### Finding a crystal with a chosen defect formation energy among indium vacancies

Calculations with PBE in the unnamed plane-wave code, one candidate at a time, are used to find which of 11 indium vacancies has a defect formation energy of 2.0 eV, within 0.3 eV. We start from known values. The outward shift of the neighbours of each candidate has been calculated before, and the table shows the results.

| candidate | crystal structure | defect | mean outward shift of neighbours (Å) |
|---|---|---|---|
| LiInSnO4 | Pmc2_1 | In vacancy, cell of 27 atoms | 0.20 |
| AlGa4In3P8 | Pm | In vacancy (site 1 of 3), cell of 31 atoms | -0.10 |
| AlGaIn2O6 | P-6m2 | In vacancy, cell of 39 atoms | 0.17 |
| In4SbAsP2 | Amm2 | In vacancy (next to 2 As and 2 P), cell of 31 atoms | -0.23 |
| ScAl2InO6 | R3 | In vacancy, cell of 39 atoms | 0.13 |
| In3Cu5O4 | P2 | In vacancy (3-fold site), cell of 23 atoms | -0.03 |
| In8TeSeS6 | Cm | In vacancy (site 3 of 6), cell of 31 atoms | 0.22 |
| Al3InO6 | R3 | In vacancy, cell of 39 atoms | 0.08 |
| Y3InN4 | R-3m | In vacancy, +1.2% biaxial strain in the (0001) plane, cell of 31 atoms | 0.13 |
| InSb | wurtzite | In vacancy, cell of 35 atoms | -0.35 |
| In5As3P2 | Imm2 | In vacancy (next to 4 As), cell of 29 atoms | -0.36 |

We can be guided by a trend seen before in indium vacancies: those with a larger outward shift of the neighbours mostly have a higher defect formation energy. The first candidate is the In vacancy in LiInSnO4, and its defect formation energy comes out as 8.4 eV. The result is above the target. The next candidate should have a smaller outward shift of the neighbours, so we take the In vacancy in InSb (-0.35 Å) and obtain 2.1 eV. We have found the crystal we were looking for, which ends the search.